A search among crystals that contain magnesium for a given bulk modulus

One of 13 crystals that contain magnesium with a bulk modulus of 102.71 GPa, within a tolerance of 2.00 GPa, is sought. The candidates are calculated in turn with PET-OMat-S, using UPET. Values of the mean nearest-neighbour distance are available from earlier calculations for all candidates and are summarised in the following table.

| candidate | mean nearest-neighbour distance (Å) |
|---|---|
| Mg2Pt (antifluorite) | 2.721 |
| MgTe (rock salt) | 2.986 |
| Mg3In (Cu3Au type) | 3.172 |
| MgCdCu2O4 (Pm) | 1.992 |
| MgGeN2 (P3m1) | 1.893 |
| MgZn2SeS2 (P3m1) | 2.391 |
| MgRhGe3 (I4mm) | 2.585 |
| Mg2ZnHgS4 (Cm) | 2.431 |
| Mg3Se2S (I-4m2) | 2.538 |
| MgZnSe2 (Pca2_1) | 2.514 |
| Mg6TeSe4S (P3m1) | 2.583 |
| MgGeAs2 (Pna2_1) | 2.502 |
| MgHg5S6 (Cm) | 2.556 |

In earlier results for crystals that contain magnesium, the bulk modulus mostly falls as the mean nearest-neighbour distance rises, a larger mean nearest-neighbour distance going with a lower bulk modulus. This trend guides the selection.

The first candidate is Mg6TeSe4S, for which a bulk modulus of 43.19 GPa is obtained.

Since the value falls short of the target, a candidate with a smaller mean nearest-neighbour distance is chosen, namely MgGeN2 (1.893 Å). The calculation yields 125.39 GPa.

A straight line through the last two points meets the target at a mean nearest-neighbour distance of about 2.083 Å. The candidate nearest to this among those left is MgCdCu2O4 (1.992 Å), which gives 102.76 GPa.

This crystal is therefore the one that was sought, and the search ends.